# Finding a crystal of a chosen minimum optical phonon frequency among crystals of space group P-4m2

Among 9 crystals of space group P-4m2, one with a minimum optical phonon frequency of 101.2 cm⁻¹, within 4.0 cm⁻¹, is to be found. Candidates are calculated one at a time with PBE in Quantum ESPRESSO. Earlier calculations give the following values of bulk modulus for the candidates.

```
candidate  bulk modulus (GPa)
Ga2PN                  110.50
GaAlSb2                 48.41
Ge3C                    90.21
RbMgScN2                45.63
AlGaBi2                 36.23
Cd2TeSe                 39.56
Hg2TeSe                 38.20
Zn2TeSe                 51.12
InBN2                  204.02
```

The choice was guided by earlier results for crystals of space group P-4m2: where the bulk modulus is higher, the minimum optical phonon frequency is mostly higher as well. For Hg2TeSe, taken first, the minimum optical phonon frequency is 16.1 cm⁻¹. Since the last value falls short of the target, a candidate with a higher bulk modulus is chosen. Ga2PN (110.50 GPa) gives 126.9 cm⁻¹. The last two results, joined by a straight line, point to a bulk modulus of about 93.73 GPa. Nearest among those left is Ge3C (90.21 GPa), which gives 99.2 cm⁻¹. The crystal sought has been found.